Aim: to find the strain along [0001] under uniaxial stress at which the minimum direct gap of TiSi2C3 (P3m1) reaches 1.646 eV, within 0.007 eV. Method: r2SCAN calculations in VASP. The available settings are limited to -3, -2, -1 and 0 %, and each run uses one of these.

First setting: 0 %. Result: 1.501 eV. Since the result at the extreme setting was already too low, the search continues on the one remaining side with -2 %, which gives 1.594 eV. On a linear estimate the target lies at about -3.1 %. Of the settings available, -3 % is nearest. It gives 1.644 eV. With this result inside the tolerance, the search is concluded.